# The pressure at which Ga2InBN4 (Cm) has the wanted minimum direct gap

Goal: find the pressure at which Ga2InBN4 (Cm) has a minimum direct gap of 1.211 eV (±0.010 eV). All runs used PBE+D3(BJ) in VASP. Runs are only available at 0, 5, 10 and 20 GPa.

I started at 0 GPa and got 1.061 eV. Since the starting run used an extreme setting and fell short, everything left lies on one side of it. 5 GPa is next and gives 1.121 eV. A straight line through the last two runs reaches the target at about 12.5 GPa. The nearest available setting is 10 GPa, which gives 1.168 eV. Not far enough yet. Going further, to 20 GPa, gives 1.236 eV. The target of 1.211 eV lies between the results for 10 GPa and 20 GPa, which are adjacent settings, yet neither is within the tolerance. 20 GPa comes closest at 1.236 eV. Linear interpolation puts the crossing near 16.3 GPa.

For reference, here are all the runs in the order they were made.

| pressure (GPa) | minimum direct gap (eV) |
|---|---|
| 0 | 1.061 |
| 5 | 1.121 |
| 10 | 1.168 |
| 20 | 1.236 |